## Search for a specified shear modulus among crystals of space group P6_3/mmc

Calculations with PET-OMat-S in UPET are used to search 9 crystals of space group P6_3/mmc for a shear modulus of 27.92 GPa, within 4.00 GPa. One candidate is calculated at a time.

The following table summarises the volume per atom of the candidates, taken from earlier calculations.

```
candidate  volume per atom (Å³)
GdHgPb                   27.450
Pt5B4                    11.847
ScCr2                    14.858
MgCuP                    15.649
ScMoC2                   11.110
Ti2TaCrC2                12.450
CsNiCl3                  27.737
ScSb                     31.683
Al3Rh                    15.558
```

For crystals of space group P6_3/mmc, earlier results indicate that the shear modulus is mostly lower where the volume per atom is larger. This trend is used to select the next candidate.

A first calculation, for Al3Rh, gives 51.51 GPa. With the result too high, a candidate with a larger volume per atom is selected, namely GdHgPb at 27.450 Å³. It yields 9.58 GPa. With the result too low, a candidate with a smaller volume per atom is selected, namely MgCuP at 15.649 Å³. It yields 27.29 GPa. The search is therefore complete, with this crystal as the result after three runs.